**Which share of Si replaced by Ga gives Si5Ge3 (Cmm2) the wanted lattice parameter c**

The question is at which share of Si replaced by Ga the lattice parameter c of Si5Ge3 (Cmm2) reaches 5.576 Å, within 0.003 Å. I answered it with MACE-MPA-0 calculations in MACE. Calculations can only be done at 0, 2.5, 5 and 10 %.

At 5 %, the first calculation gives 5.570 Å.

The result lies below the target, so a second point is needed to find the direction. At 10 % the value is 5.587 Å.

Settings 5 % and 10 % are neighbours, and their results enclose 5.576 Å. Neither is close enough. The nearest result is 5.570 Å, from 5 %. Drawing a straight line between the two, the target would be reached near 6.8 %.